Calculations with PBEsol (GPAW 26.7.0) were used to establish which pressure brings the lattice parameter a of TiWC (P3m1) to 2.9479 Å, with a tolerance of 0.0020 Å. Only the settings 0, 2.5, 5 and 10 GPa were accessible in the calculations.

The first run, at 0 GPa, gives 2.9829 Å.
The value obtained so far is too high. Since pressure usually shortens the lattice parameters, the next run uses 5 GPa, which gives 2.9648 Å.
Next, 10 GPa is chosen as the available setting nearest to 9.7 GPa, where a straight line through the last two results meets the target. It gives 2.9481 Å.
The result meets the target of 2.9479 Å within the tolerance, which ends the search.

In the table that follows, each run mentioned above appears in the order in which it was performed.

| pressure (GPa) | a (Å) |
|---|---|
| 0 | 2.9829 |
| 5 | 2.9648 |
| 10 | 2.9481 |